# Searching crystals that contain calcium for a chosen shear modulus

Which of 13 crystals that contain calcium had a shear modulus of 85.2 GPa, within 3.0 GPa? The shear modulus was calculated for one candidate at a time with MACE-MPA-0+D3(BJ) in MACE 0.3.16. Earlier calculations had already given the formation energy of each candidate, as listed below.

```
candidate             structure  formation energy (eV/atom)
CaZrO3         cubic perovskite                       −3.29
BaCaZr2O6                 Fm-3m                       −3.38
Ca2PtO4                    Pbam                       −2.24
Ca3Ag3As2P                P-62m                       −0.81
Ca3SiS                     Imma                       −1.03
Ca2SiGeN4                   I-4                       −1.14
CaMg2Hg3O6                 C2/m                       −1.78
CaMg2ZnCd2Se6                Cm                       −1.00
CaMg2I6                    C2/m                       −1.59
Ca3MgSi2                  Pn-3m                       −0.35
SrCaO2                     R-3m                       −3.09
SrCaOsH6                  F-43m                       −0.68
Ca2ScBiO6                   R-3                       −2.68
```

Previous calculations on crystals that contain calcium had shown a tendency for the shear modulus to be lower when the formation energy was higher. That tendency guided which candidate came next.

First came Ca2ScBiO6, and its shear modulus turned out to be 64.6 GPa. Too low, and the search moved to a lower formation energy, choosing BaCaZr2O6 (−3.38 eV/atom), which gave 87.3 GPa. That was close enough to 85.2 GPa, so this crystal was the one the search had been looking for. It took two runs.